Biaxial strain in the (001) plane required for a target minimum direct gap in Si3Ge5Sn2 (I-4m2)

Si3Ge5Sn2 (I-4m2): the biaxial strain in the (001) plane is sought at which the minimum direct gap equals 0.395 eV within 0.010 eV. Runs use rSCAN in VASP. The available settings are limited to -2.4, -1.2, 0, +1.2 and +2.4 %.

At 0 % the result is 0.317 eV. Too low. With one run the direction is unknown, so a second run is made at -2.4 %: 0.399 eV. This is within tolerance. The search ends. The interpolated setting for exactly 0.395 eV is about -2.28 %.